We determine the pressure at which the lattice parameter a of WMoTe2Se2 (P3m1) reaches 3.3409 Å to within 0.0030 Å, using PBE+D3(BJ) calculations performed with GPAW. The set of settings at which runs were possible comprises 0, 1.5, 3 and 4.5 GPa and no others.

A first calculation is made at 0 GPa, giving 3.3809 Å. The current value is too high. As pressure usually shortens the lattice parameters, the appropriate next setting is 1.5 GPa, for which the calculation returned 3.3610 Å. A linear estimate from the last two runs gives about 3.0 GPa. The nearest setting that can be used is 3 GPa, yielding 3.3427 Å. With this result inside the tolerance, the search is complete after three runs in total.